# Finding a wanted surface energy among films that contain strontium

My question here is which of 13 films that contain strontium reaches a surface energy of 0.4 J/m², with a tolerance of 0.1 J/m². I answered it by calculating candidates one after another with PET-MAD-S 1.6 in UPET.

The following table summarises the mean nearest-neighbour distance of each candidate, taken from calculations carried out earlier.

| candidate | crystal structure | film | mean nearest-neighbour distance (Å) |
|---|---|---|---|
| SrZrGaSb(010) | Amm2 | 4.2 Å | 2.842 |
| SrPb(010) | Cmcm | 6.2 Å | 3.341 |
| Sr2Si(010) | Pnma | 7.7 Å | 3.046 |
| SrAgBiSe3(010) | P2_1/m | 6.3 Å | 2.722 |
| Sr2CuO3(001) | Immm | 12.7 Å | 2.132 |
| SrCaCu2Sb2(11-20) | P-3m1 | 9.0 Å | 2.761 |
| SrBrF(100) | P4/nmm | 6.3 Å | 2.672 |
| BaSrBi(100) | I4/mmm | 7.6 Å | 3.495 |
| SrZn2N2(11-20) | P-3m1 | 7.1 Å | 2.124 |
| SrB6(110) | Pm-3m | 5.9 Å | 1.846 |
| SrAlGe(11-20) | P-6m2 | 8.7 Å | 2.777 |
| SrF2(311) | fluorite | 10.6 Å | 2.370 |
| SrZrO3(100) | Pnma | 5.8 Å | 2.087 |

To choose among the candidates, I rely on a trend seen in earlier results for films that contain strontium: where the mean nearest-neighbour distance is larger, the surface energy is mostly lower.

The search starts with SrZrGaSb(010). Its surface energy is 1.2 J/m². Too high. The next choice is therefore SrPb(010), with a larger mean nearest-neighbour distance of 3.341 Å. Its result is 0.3 J/m². This is the crystal I was looking for, so the search ends here, after two runs.